Which of 14 crystals that contain zinc has a band gap of 2.543 eV, within 0.100 eV? Candidates are calculated one at a time with mBJ in VASP 6.6.1. All calculations use structures relaxed earlier with r2SCAN.

Known mean atomic mass for all candidates:

| candidate | structure | mean atomic mass (u) |
|---|---|---|
| MgZn3SeS3 | R3m | 49 |
| MgZn2CdO4 | Amm2 | 41 |
| CaZn2P2 | P-3m1 | 47 |
| CaZnO2 | I4_1/amd | 34 |
| Mg2ZnCd2Te5 | R3m | 98 |
| Zn5CdTe6 | Cm | 100 |
| CaZn3O4 | Pmm2 | 38 |
| Zn2Hg3Te5 | Imm2 | 137 |
| ZnCd4HgSe5S | P1 | 95 |
| Zn2BeS3 | R3m | 39 |
| Zn3CdO4 | Pm | 47 |
| Y4MgZnS8 | F-43m | 50 |
| MgZnCdO3 | Cm | 42 |
| ZnSnP2 | I-42d | 62 |

In earlier results on crystals that contain zinc, mean atomic masses and band gaps mostly move in opposite directions, a higher mean atomic mass going with a smaller band gap. The search relies on this. The first candidate is CaZn3O4, with a band gap of 3.128 eV. Too high. A candidate with a higher mean atomic mass is next, Y4MgZnS8 (50 u), which gives 2.273 eV. This is too low, so the next candidate has a lower mean atomic mass: MgZnCdO3, with 42 u. It gives 2.506 eV. The search stops here, since this crystal matches 2.543 eV.